## Choice of biaxial strain in the (010) plane for a target strain normal to the plane in TaNb2CN2 (Imm2)

The biaxial strain in the (010) plane at which the strain normal to the plane of TaNb2CN2 (Imm2) equals 0.4 %, to within 0.1 %, is found by calculations in UPET 0.3.1 with PET-OMat-S. The set of settings for which results can be obtained is limited to -2, -1, +1 and +2 %.

At -2 %, the first run yields 0.9 %. With the value too high, the next setting is chosen on the side indicated by physics: a crystal that is stretched in a plane usually gets thinner across it. This gives -1 %, with the result 0.4 %. The deviation from the target 0.4 % is within the tolerance. The search ends here.